## Finding a chosen bulk modulus among crystals that contain gallium

Here the question is which of 12 crystals that contain gallium gives a bulk modulus of 117.68 GPa. A deviation of 4.00 GPa is allowed. The bulk modulus is calculated candidate by candidate, using PBEsol in VASP. We start from known values. Earlier calculations give the formation energy of all candidates, listed here.

\begin{tabular}{lrr}
\hline
candidate & structure & formation energy (eV/atom) \\
\hline
Ga4SbAs3 & P3m1 & -0.2279 \\
GaInAsP & Pmn2\_1 & -0.2624 \\
Ga4AsP3 & P-4m2 & -0.3744 \\
AlGa2AsP2 & Imm2 & -0.4157 \\
AlGa2In2As5 & I-4m2 & -0.2731 \\
Al2Ga2SbAs3 & Fmm2 & -0.2878 \\
Ga3InSb4 & P-4m2 & -0.0944 \\
AlGaIn4As2P4 & C222 & -0.2646 \\
Lu3GaN4 & Pm-3m & -1.4962 \\
ScGaCu2O4 & R-3m & -1.8961 \\
GaCu2BiO4 & P-3m1 & -0.9788 \\
GaInS3 & R32 & -0.5533 \\
\hline
\end{tabular}

The choice is guided by earlier results. In crystals that contain gallium, the formation energy and the bulk modulus mostly move in opposite directions. A higher formation energy points to a lower bulk modulus.

1. The search begins with AlGa2AsP2. The bulk modulus is 80.31 GPa.
2. Too low. The next candidate needs a lower formation energy. That is GaCu2BiO4, at -0.9788 eV/atom. Its result is 115.00 GPa.

This is the crystal we were looking for.